This search seeks the pressure for which the mean nearest-neighbour distance of TaNbO5 (C2/m) equals 1.9232 Å within 0.0009 Å. All runs are PBEsol calculations in SIESTA. Only the settings 0, 2, 4 and 6 GPa are available for calculation.

A first calculation at 6 GPa gives 1.9108 Å. The last result was too low. The relevant physical fact is that pressure usually brings the atoms closer together. Accordingly, 4 GPa was chosen next. This run gave 1.9179 Å. A straight line through the last two runs reaches the target at about 2.5 GPa. The nearest available setting is 2 GPa, which gives 1.9237 Å. This is within the tolerance. The search is complete.